**Share of K replaced by Cs as a control on the Poisson's ratio of KBr (rock salt)**

We ask at which share of K replaced by Cs the Poisson's ratio of KBr (rock salt) reaches 0.2768, within 0.0010, and answer this with calculations using PBEsol in VASP. Runs are available at 0, 25, 50, 75 and 100 % and at no other settings.

A first run at 100 % returns 0.3026. With the first run at the edge of the range and its value too high, every remaining candidate lies on one side. The search turns to 50 % and obtains 0.2947. A further step in the same direction, to 25 %, follows and gives 0.2882. We continue in the same direction to 0 %, since the last step did not go far enough. It gives 0.2763. The value now falls within the tolerance, which ends the search after four runs.